Among 10 crystals that contain sulfur, a crystal with a band gap of 5.8 eV is sought, with a tolerance of 0.1 eV. Each candidate is calculated in turn, using HSE06@PBE in GPAW. The structures were not relaxed at the level used here. They were relaxed beforehand with PBEsol.

For all candidates, the mean atomic mass is known in advance. It is listed in the following table.

```
candidate          mean atomic mass (u)
Zn2CdS3 (P3m1)                    56.56
KAg2PS4 (I-42m)                   51.76
Y3AgTeSeS3 (P-6)                  75.26
Na2In3AgS6 (C2/m)                 57.56
Mg2ZnHgS4 (Pm)                    55.35
Pb2SeS (P3m1)                    131.36
InPS4 (I-4)                       45.67
GeSnSeS (Pmc2_1)                  75.59
ZnPbS2 (Cm)                       84.17
BaSO3 (P2_1/m)                    43.48
```

Earlier results for crystals that contain sulfur show that those with a higher mean atomic mass mostly have a smaller band gap. This guides the choice of candidates.

The first calculation is for Mg2ZnHgS4. It yields a band gap of 2.4 eV.

Since the result is too low, BaSO3 is chosen next for its lower mean atomic mass of 43.48 u. It yields 5.8 eV.

This crystal is therefore the one that was sought.